The strain along [100] under uniaxial stress is sought at which Fe3NiP4 (Pm) has a density of 6.080 g/cm³, with a tolerance of 0.007 g/cm³. Calculations with optB88-vdW in CP2K decide the question. Only the settings -1.5, 0, +1.5 and +3 % can be computed.

The search begins at -1.5 %, where the value obtained is 6.219 g/cm³. The setting 0 % is chosen next, since the value so far is too high and stretching a crystal usually lowers its density. The calculation at 0 % gives 6.171 g/cm³. A straight line through the two most recent runs puts the target at roughly +2.8 %. The next run uses +3 %, the closest possible setting, and yields 6.076 g/cm³. The tolerance is met, and no further runs are needed. The search took three runs.